# Strain along [0001] under uniaxial stress as a route to a target mean nearest-neighbour distance in ZrMoCN (P3m1)

At which strain along [0001] under uniaxial stress does the mean nearest-neighbour distance of ZrMoCN (P3m1) reach 2.205 Å, within 0.001 Å? Calculations with LDA in CP2K answer this. Runs could be performed at -3, -1.5, 0, +1.5 and +3 % and at no other settings.

The first run, at 0 %, gives 2.202 Å. The value so far was too low. Since stretching a crystal usually moves its atoms apart, the next run moved to +1.5 %, which gave 2.205 Å. Since this is within the tolerance of the target value, the search was complete after two runs.